**Finding a specified lattice parameter c among crystals of the WC type**

Which of 9 crystals of the WC type has a lattice parameter c of 3.21 Å, within 0.07 Å? We answer this by calculating one candidate at a time with RPBE in SIESTA 5.4.2.

For every candidate, the mean atomic mass is known beforehand. It is given in the following table.

| candidate | mean atomic mass (u) |
|---|---|
| CoAg | 83 |
| TaP | 106 |
| InAg | 111 |
| HfN | 96 |
| AgIr | 150 |
| MoP | 63 |
| ZrC | 52 |
| AlCu | 45 |
| WP | 107 |

The choice is guided by earlier results for crystals of the WC type. In those, crystals with a higher mean atomic mass mostly show a larger lattice parameter c. The first candidate is ZrC. Its lattice parameter c comes out as 2.95 Å. We are below the target and go to a higher mean atomic mass: the calculation for CoAg, with a mean atomic mass of 83 u, yields 4.66 Å. A straight line through the last two results puts the target at a mean atomic mass of about 57 u. Of the remaining candidates, MoP (63 u) comes nearest. It gives 3.21 Å. The search is complete: this is the crystal we were after, found after three runs.